**Crystals that contain arsenic: picking one by its shear modulus**

Our task is to find, among 12 crystals that contain arsenic, a crystal with a shear modulus of 74 GPa, within 2 GPa. Each candidate gets its own r2SCAN calculation in the unnamed plane-wave code. The table below collects the mean nearest-neighbour distance of each candidate, as earlier calculations give it.

```
candidate,mean nearest-neighbour distance (Å)
In6SbAsP4 (C222),2.597
PtAs (NiAs type),2.623
In4BiAs3 (P-43m),2.698
GaIn2AsP2 (Cm),2.450
In2BiAs (P-4m2),2.744
In2BAsP2 (Cm),2.211
AlIn2AsP2 (Cm),2.450
Ga3AsN2 (I-4m2),2.068
In3AsN2 (I-4m2),2.270
TaAs (rock salt),2.619
Ga6SbAsP4 (C222),2.403
Al3AsN2 (I-4m2),2.020
```

Among crystals that contain arsenic, a larger mean nearest-neighbour distance mostly goes with a lower shear modulus, judging by earlier results. That guides our choice here.

Our first calculation, for In2BiAs, gives a shear modulus of 21 GPa. The result is below the target, so we go for a smaller mean nearest-neighbour distance. With Al3AsN2, at 2.020 Å, we get 74 GPa. This crystal meets 74 GPa, and we need to look no further.